One of 14 crystals that contain tantalum is wanted whose mean nearest-neighbour distance is 2.5155 Å within 0.0300 Å. The mean nearest-neighbour distance comes from PET-OMat-S runs in UPET, one crystal per run. The mean atomic mass of each candidate is already known:

```
candidate   structure  mean atomic mass (u)
LaTaO4         P2_1/c                 63.98
Ta3Cr3N4         P4mm                 75.49
Ta4Co6CuRu         Cm                103.50
Ta2VMoSi8      P4/mmm                 61.12
TaNbB2         P4/mmm                 73.87
TaVN2            Pmm2                 64.98
TaVTe5Se3          P1                110.68
TaNbRe2          C2/m                161.57
Ta2W4CN5         P3m1                 98.28
Ta2NbCo8Mo       P3m1                 85.19
Ta2NbCr3N6       P31m                 57.90
TaP         rock salt                105.96
TiTaPtRu         Pmmm                131.24
HfTa3NbC5        Imm2                 87.43
```

Guide for the choice: in earlier results for crystals that contain tantalum, the mean nearest-neighbour distance was mostly larger where the mean atomic mass was higher.

First run: TaVTe5Se3, giving 2.7265 Å.

Above the target. Next is HfTa3NbC5, whose mean atomic mass is lower at 87.43 u, with a result of 2.2430 Å.

From the last two results, a linear estimate puts the target near a mean atomic mass of 100.53 u. The next candidate is therefore Ta2W4CN5, with 98.28 u. It gives 2.1978 Å.

Ta2W4CN5 gives a result further from the target than its mean atomic mass would suggest. The mean atomic mass is not all that counts, and the search goes on. Since that is too low, TaP, with a higher mean atomic mass of 105.96 u, is next. Result: 2.5287 Å.

This is the crystal that was looked for. Total: four runs.